The task is to find the shear strain between [0001] and [1-100] at which Ag3Pd3Sn2 (R3m) has a mean nearest-neighbour distance of 2.7498 Å, to within 0.0010 Å. The calculations use WC in SIESTA. Only the following settings are available for runs: 0, +2.25, +4.5 and +6.75 %.

The first run, at 0 %, gives 2.7701 Å. The result at the extreme setting exceeds the target, which leaves settings on a single side. Of these, +4.5 % is the next to run, and it returns 2.7573 Å. The linear estimate from the last two runs is about +7.1 %. The nearest setting we can use is +6.75 %, and it yields 2.7499 Å. This result is close enough to the target of 2.7498 Å, and we stop here after three runs.

Here is the full list of runs from this exercise, kept in the order of calculation.

<table>
<tr><th>strain (%)</th><th>mean nearest-neighbour distance (Å)</th></tr>
<tr><td>0</td><td>2.7701</td></tr>
<tr><td>4.5</td><td>2.7573</td></tr>
<tr><td>6.75</td><td>2.7499</td></tr>
</table>